This section looks at the volume per atom of ZnGeP2 (I-42d). We look for the strain along [110] under uniaxial stress where it equals 20.20 Å³, within 0.02 Å³. All runs use HSE06 in VASP 6.6.1. Only the following settings are possible for the runs: 0, +1, +2 and +3 %.

At 0 %, the first run gives 20.09 Å³. It is known that stretching a crystal usually gives it more volume. The current value is too low, so the next setting was +1 %. This run gave 20.20 Å³. That is close enough to the target of 20.20 Å³. The search stops here.